## Finding a crystal with a chosen density of states near the Fermi level among crystals that contain tantalum

Which of 12 crystals that contain tantalum has a density of states near the Fermi level of 0.185 states/eV per atom, within 0.020 states/eV per atom? To answer this, candidates are calculated one after another with PBEsol in CP2K 2026.2.

The table below lists the volume per atom of every candidate, taken from earlier calculations.

```
candidate,volume per atom (Å³)
TaPd (P4/nmm),16.182
TiTaMo2 (P4mm),16.074
Ta3NbSi4 (Pmmm),16.716
ZrTaV2N4 (R-3m),9.810
TaGe (zinc blende),24.578
ZrTaC2 (R-3m),11.708
TaAl6W (P4/mmm),15.384
TiTa2N3 (I4/mmm),10.066
NaLaTa2O6 (Fm-3m),12.570
TaWO4 (Cmmm),11.209
TaCrCN (Pmm2),9.544
TaC (zinc blende),13.712
```

For crystals that contain tantalum, earlier results show that a larger volume per atom mostly goes with a higher density of states near the Fermi level, and the choice of candidates followed this trend.

Starting with TiTaMo2, the calculated density of states near the Fermi level is 1.010 states/eV per atom. Because this is too high, we move to a smaller volume per atom and calculate ZrTaV2N4, whose volume per atom is 9.810 Å³. This gives 0.553 states/eV per atom. This is too high, so a crystal with a smaller volume per atom is next: TaCrCN, whose volume per atom is 9.544 Å³. It gives 0.198 states/eV per atom. This is within the tolerance, and the search ended after three runs with this crystal.